Out of 13 crystals of two elements, one is sought whose band gap equals 5.2 eV within 0.3 eV. The band gap is computed candidate by candidate with HSE03 in VASP. The geometries used here come from an earlier relaxation with PBEsol. The mean atomic mass is already known for every candidate. The table below lists it.

```
candidate	mean atomic mass (u)
NiW3 (Fm-3m)	153
SiGe7 (P3m1)	67
SiS2 (I-42d)	31
RuS2 (Pa-3)	55
ZnS (wurtzite)	49
KCl (rock salt)	37
AlN (wurtzite)	20
TiO2 (P3_221)	27
LiH (rock salt)	4
FeCu (P4/mmm)	60
FeP (I4/mmm)	43
BeO (wurtzite)	13
Si3Ge (P-4m2)	39
```

Earlier work on crystals of two elements links the mean atomic mass to the band gap inversely. Where the mean atomic mass is higher, the band gap mostly falls. This guides the selection. The calculation begins with FeCu and yields 0.0 eV. Too low a value calls for a lower mean atomic mass. The candidate BeO, with 13 u, is calculated next and gives 9.2 eV. The last two results define a straight line that meets the target at a mean atomic mass near 33 u. The candidate SiS2, with 31 u, comes closest. The calculation gives 3.8 eV. A linear estimate based on the two most recent results suggests a mean atomic mass of about 26 u. The nearest remaining crystal is TiO2, whose mean atomic mass is 27 u. It gives 4.7 eV. The value falls short of the target, so the search moves to a lower mean atomic mass. The next candidate, AlN, has 20 u. It yields 5.3 eV. This is the crystal that was looked for. No further candidate needs to be examined.